We look for a crystal among 10 crystals of four elements whose longitudinal speed of sound is 4.837 km/s, to within 0.100 km/s. Each candidate is calculated in turn, using SevenNet-l3i5 in SevenNet.

Earlier calculations provide one mean nearest-neighbour distance per candidate. The table lists these values.

\begin{tabular}{lrr}
\hline
candidate & structure & mean nearest-neighbour distance (Å) \\
\hline
Ba4Zr3HfO12 & Im-3m & 2.29 \\
ZnCdW2O8 & P2 & 1.93 \\
La4SeS3O4 & Cm & 2.33 \\
AlIn5As4N2 & Pmm2 & 2.30 \\
Li6NbAsO8 & P2 & 1.95 \\
Fe3CoNi5Pt3 & Pmm2 & 2.51 \\
MgZnCd2O4 & P3m1 & 2.05 \\
Ga4Sb2AsP & Pm & 2.48 \\
Cu2HgSnTe4 & Ama2 & 2.67 \\
Mg3NiSi2O8 & Pmc2\_1 & 1.77 \\
\hline
\end{tabular}

Earlier results indicate a rule for crystals of four elements. Those with a larger mean nearest-neighbour distance mostly show a lower longitudinal speed of sound. The search relies on this rule. First, Ga4Sb2AsP is calculated. The result is 4.112 km/s. The target is higher than this result. A candidate with a smaller mean nearest-neighbour distance is therefore chosen. La4SeS3O4, at 2.33 Å, gives 4.830 km/s. This is the crystal that was looked for. No further candidates need to be checked.